Goal: the share of Os replaced by Co that brings the lattice parameter a of AlOs (CsCl type) to 2.996 Å, within 0.008 Å. Each run is a calculation with PBEsol in GPAW. Runs are possible only at the following settings: 0, 25, 50, 75 and 100 %.

At 50 % the result is 2.930 Å. The value is too low, but one point does not show the direction. I try 75 % next, which gives 2.884 Å.

The straight line through the two latest points crosses the target at roughly 14 %. At 25 %, the nearest setting, the value is 2.966 Å. From the last two runs, a linear estimate gives 7 %. The closest setting available is 0 %, and it gives 2.995 Å. With 2.995 Å at 0 %, the target of 2.996 Å is met. The search used four runs.